### Finding the biaxial strain in the (001) plane that gives TiNbMoN3 (Amm2) the wanted strain normal to the plane

The goal is a strain normal to the plane of 0.912 % for TiNbMoN3 (Amm2), within 0.080 %. We change the biaxial strain in the (001) plane and calculate the strain normal to the plane with optB88-vdW, using CP2K. The available settings are -1.6, -0.8, +0.8 and +1.6 %. No other values can be used.

First we calculate at −0.8 %. This gives 0.423 %. So far the result is too low. We use a known fact here: a crystal that is stretched in a plane usually gets thinner across it. This points to −1.6 %, which gives 0.889 %. This lies within the tolerance. The search took two runs.